### ZrHf2NbN4 (Cmmm): strain along [010] under uniaxial stress required for a given density

The strain along [010] under uniaxial stress at which the density of ZrHf2NbN4 (Cmmm) equals 10.79 g/cm³, to within 0.02 g/cm³, is found by calculations in CP2K with PBE. Runs can be carried out at -2.4, -1.2, 0, +1.2 and +2.4 % and at no other setting.

First run: −2.4 %, result 10.98 g/cm³. The last result is too high, and stretching a crystal usually lowers its density. Accordingly, −1.2 % is tried next. It yields 10.89 g/cm³. The linear estimate from the last two runs is about +0.1 %. The next run is at the nearest setting, 0 %, and gives 10.80 g/cm³. This meets the target 10.79 g/cm³ within the tolerance. The search ends, having taken three runs.